To determine the biaxial strain in the (0001) plane that gives Ti2TaNbN4 (R3m) a mean nearest-neighbour distance of 2.122 Å (within 0.001 Å), I performed calculations with PBEsol in VASP 6.6.1. The available data are limited to the settings -1.6, -0.8, 0, +0.8 and +1.6 %.

I started the search at 0 %, where the value comes out as 2.132 Å. The value so far is too high. Since stretching a crystal usually moves its atoms apart, I move to −1.6 %, which gives 2.122 Å. This meets the target of 2.122 Å within the tolerance, which concludes the search.